Search over strain along [110] under uniaxial stress for a given volume per atom of BaSrHf2O6 (P4/mmm)

At which strain along [110] under uniaxial stress does the volume per atom of BaSrHf2O6 (P4/mmm) come to 13.650 Å³, within 0.005 Å³? Calculations with LDA in VASP are used to answer this. Only the following settings can be computed: -1.5, -1, -0.5 and 0 %.

At -1.5 %, the first calculation gives 13.589 Å³.

The value so far is too low. Since stretching a crystal usually gives it more volume, the next setting is -0.5 %, which gives 13.651 Å³.

This is within the tolerance, and the search ends here.